# Tuning the density of MnNiGe (P6_3/mmc) by biaxial strain in the (0001) plane

Target: a density of 8.313 g/cm³ within 0.010 g/cm³ for MnNiGe (P6_3/mmc). Variable: biaxial strain in the (0001) plane. Calculations: SevenNet-l3i5, SevenNet. Restriction: the setting is limited to -3, -2, -1 and 0 %.

Run 1 (0 %): 8.216 g/cm³. Result so far: too low. Known relation: stretching a crystal usually lowers its density. Next setting accordingly: -2 %. Value: 8.399 g/cm³. The linear estimate is about -1.1 %, and the nearest setting available is -1 %. It gives 8.311 g/cm³. This is close enough to the target, and the search ends here after three runs.